To identify which of 15 crystals that contain hafnium reaches a formation energy of -0.4102 eV/atom, within 0.1000 eV/atom, the candidates are calculated in turn with r2SCAN in VASP.

Values of the mean nearest-neighbour distance, obtained in earlier calculations, are given for each candidate in the following table.

| candidate | structure | mean nearest-neighbour distance (Å) |
|---|---|---|
| HfIr2MoSi2 | Pmn2_1 | 2.4902 |
| Hf2N2O | P-3m1 | 2.1513 |
| Hf2NbFeO8 | Cmm2 | 2.0010 |
| ZrHf2TiO8 | C222 | 2.0051 |
| HfTi2MoSi4 | Pmm2 | 2.5660 |
| HfTi3NbN5 | I4mm | 2.1245 |
| HfSiGe | Fdd2 | 2.6625 |
| Hf3CN2 | P2/m | 2.2615 |
| ZrHf2GeO8 | I-42m | 1.9417 |
| ZrHf2Ti2N5 | R3m | 2.1973 |
| HfTa2NbV2C4 | Pm | 2.1402 |
| HfNbV2N4 | P4/mmm | 2.1578 |
| HfTiCN | R3m | 2.2022 |
| Hf3N2O3 | Cmc2_1 | 2.0520 |
| ZrHf3N4 | Imm2 | 2.2559 |

The choice is guided by earlier results for crystals that contain hafnium, in which those with a larger mean nearest-neighbour distance mostly have a higher formation energy.

The search starts with Hf2N2O, giving -2.4151 eV/atom.

The result falls short of the target, and a candidate with a larger mean nearest-neighbour distance is therefore chosen, namely HfTi2MoSi4 (2.5660 Å). It yields -0.3802 eV/atom.

The target is met by this crystal, so no further candidates are examined.